**Adjusting the strain along [010] under uniaxial stress to reach a target volume per atom in MnZnSb2O7 (C2)**

Our goal is a volume per atom of 14.891 Å³ for MnZnSb2O7 (C2), within 0.009 Å³, and the setting we can change is the strain along [010] under uniaxial stress. We find it by running SevenNet-0 calculations in SevenNet 0.13.0. Only the following settings are open to us for calculations: -1.6, -0.8, 0, +0.8 and +1.6 %. Any answer must come from one of these.

We begin at 0 %. This first run gives 14.986 Å³. At this point the result is too high. Here a basic fact helps us: stretching a crystal usually gives it more volume. Following it, we choose −1.6 % for the next run and obtain 14.893 Å³. That result lies within the tolerance, and we can stop here. The search took two runs.